Screening of crystals of space group Pm-3m for a target bulk modulus

The question addressed was which of 13 crystals of space group Pm-3m attains a bulk modulus of 39.9 GPa, within 7.0 GPa. The bulk modulus was calculated successively for single candidates, using r2SCAN with GPAW.

The table below gives the mean nearest-neighbour distance of each candidate, as obtained in earlier calculations.

| candidate | mean nearest-neighbour distance (Å) |
|---|---|
| Ca3AsCl3 | 2.875 |
| LuB6 | 1.809 |
| Li3TlSe3 | 2.778 |
| Al4Te3S | 2.851 |
| Na3LiBr4 | 2.930 |
| Pb4Se3S | 3.064 |
| ZnNi3C | 2.024 |
| Sc3TlC | 2.456 |
| As | 2.706 |
| Bi | 3.256 |
| CdNi3C | 2.073 |
| HfTa3C4 | 2.252 |
| Se | 2.812 |

For crystals of space group Pm-3m, it was found earlier that the bulk modulus is mostly lower where the mean nearest-neighbour distance is larger. This trend is used in selecting candidates.

For As, calculated first, the result was 90.5 GPa. A result above the target was obtained, so Na3LiBr4 was selected, having a larger mean nearest-neighbour distance of 2.930 Å. The calculation gave 23.8 GPa. A linear estimate from the last two results indicated a mean nearest-neighbour distance of about 2.876 Å. The nearest remaining candidate, Ca3AsCl3 (2.875 Å), yielded 41.7 GPa. This crystal is therefore the one that was sought, and the search is ended.